## Reaching a wanted minimum direct gap in ZrHf3O8 (Pmm2) by adjusting the strain along [001] under uniaxial stress

The question for ZrHf3O8 (Pmm2) is this: at which strain along [001] under uniaxial stress does its minimum direct gap come to 4.405 eV, within 0.007 eV? Calculations with PBEsol in SIESTA will tell us. The geometries entering these calculations come from a prior relaxation with LDA. Here the choice is limited: a run can be performed at -1, -0.5, 0, +0.5 and +1 %, and at no other setting.

The first run, at 0 %, gives 4.457 eV. Since the result is too high and one point does not reveal the direction, we try −0.5 % next and obtain 4.402 eV. The result therefore lies close enough to the target of 4.405 eV, and we stop after two runs. Between the runs, interpolation puts the point of exactly 4.405 eV near −0.473 %.